## Search over strain along [100] under uniaxial stress for a chosen mean nearest-neighbour distance of B3AsP2 (I-4m2)

Target: a mean nearest-neighbour distance of 1.988 Å for B3AsP2 (I-4m2), within 0.001 Å. Calculations with GFN1-xTB in tblite 0.8.0 search over strain along [100] under uniaxial stress. Runs can be made at -1, -0.5, 0, +0.5 and +1 % and at no other settings.

The first run, at -0.5 %, gives 1.991 Å.

So far the result is too high, and stretching a crystal usually moves its atoms apart. The search therefore moves to -1 %: 1.988 Å. This is within tolerance of the target, 1.988 Å, and the search ends after two runs.